To find the biaxial strain in the (10-10) plane at which Ti2O3 (R-3c) had a volume per atom of 9.86 Å³, within 0.01 Å³, a series of LDA calculations was run in CP2K. Runs could be performed only at -0.5, 0, +0.5 and +1 %.

At 0 %, the first run gave 9.90 Å³. The result up to this point had been too high. As stretching a crystal usually gives it more volume, -0.5 % lay on the side that should correct this, and it gave 9.86 Å³. This met the target within the tolerance, which concluded the search.